We sought, among 13 crystals that contain magnesium, a crystal with a band gap of 1.639 eV, within 0.100 eV. The band gap was calculated for one candidate at a time with PBEsol in GPAW 26.7.0.

The formation energy of each candidate, as known from earlier calculations, is listed in the table below.

```
candidate           formation energy (eV/atom)
MgZnCd3O5 (Cm)                           -1.41
Mg4SiGe2SnO12 (P1)                       -2.14
Li4Mg2SiSn (Cmm2)                        -0.31
MgGeB2C (Pmn2_1)                          0.35
Mg3Zn2CdO6 (P1)                          -1.97
NaMgCuTe2 (P-4m2)                        -0.43
Mg3ZnF8 (Immm)                           -3.21
MgZn2Cd2O5 (Cm)                          -1.50
Mg5ZnO6 (P31m)                           -2.45
MgPbTeSe (R3m)                           -0.71
MgZn2CuO4 (P3m1)                         -1.47
Mg2ZnTeSe2 (P-3m1)                       -0.78
MgZnSeS (R3m)                            -1.04
```

For crystals that contain magnesium, earlier calculations indicate that the band gap is mostly smaller where the formation energy is higher. This relation informed the order in which candidates were examined.

Starting with Li4Mg2SiSn, the calculated band gap is 0.000 eV. As the result falls short of the target, we turned to MgZnCd3O5, whose formation energy is lower (-1.41 eV/atom). The calculated value is 0.204 eV. Since the result is too low, a candidate with a lower formation energy was selected, namely Mg5ZnO6 (-2.45 eV/atom), which gives 2.927 eV. A linear estimate from the two most recent results places the target near a formation energy of -1.96 eV/atom. The nearest remaining candidate is Mg3Zn2CdO6, with -1.97 eV/atom, which yields 1.588 eV. This crystal meets the requirement, and no further candidates were examined.